Problem: find the strain along [001] under uniaxial stress for which the volume per atom of SiGeSn2 (Pm) is 27.10 Å³, within 0.02 Å³. Method: calculations with LDA, carried out in VASP. The available settings are -3, -2, -1 and 0 %, and no other values can be run.

We start at 0 %. The result is 27.25 Å³. It is known that stretching a crystal usually gives it more volume. Since the value so far is too high, this points the search toward -2 %, and that setting gives 26.95 Å³.

The linear estimate from the last two runs is about -1.0 %. The closest setting we can use is -1 %, and there the result is 27.10 Å³. No more runs are needed, since this result is within the tolerance of the target.

Every calculation mentioned above appears in the table below, listed in the order it was run.

| strain (%) | volume per atom (Å³) |
|---|---|
| 0 | 27.25 |
| -2 | 26.95 |
| -1 | 27.10 |